**Biaxial strain in the (10-10) plane as a route to a target volume per atom in GaAs (wurtzite)**

To find the biaxial strain in the (10-10) plane that brings the volume per atom of GaAs (wurtzite) to 23.381 Å³ within 0.060 Å³, runs with PBEsol in GPAW are made at several settings. Runs could be performed at -2, -1, 0, +1 and +2 % and at no other settings.

A first calculation at 0 % gives 23.015 Å³. The value so far was too low. Since stretching a crystal usually gives it more volume, the next run moved to +1 %, which gave 23.340 Å³. The result falls within the tolerance, which concluded the search.